Control of the biaxial strain in the (0001) plane to set the volume per atom of GaIn3P4 (R3m)

The target is a volume per atom of 23.25 Å³ ± 0.04 Å³ for GaIn3P4 (R3m). The biaxial strain in the (0001) plane is varied and each setting is evaluated with PBEsol+D3(BJ) in SIESTA. Calculations are available only at the following settings: -2.4, -1.6, -0.8 and 0 %.

An initial run at 0 % gives 23.79 Å³.
The current value is too high. Since stretching a crystal usually gives it more volume, the next run uses −0.8 % and gives 23.53 Å³.
A straight line through the last two runs reaches the target at about −1.66 %. The nearest available setting, −1.6 %, gives 23.27 Å³.
This meets the target of 23.25 Å³ within tolerance, and the search stops.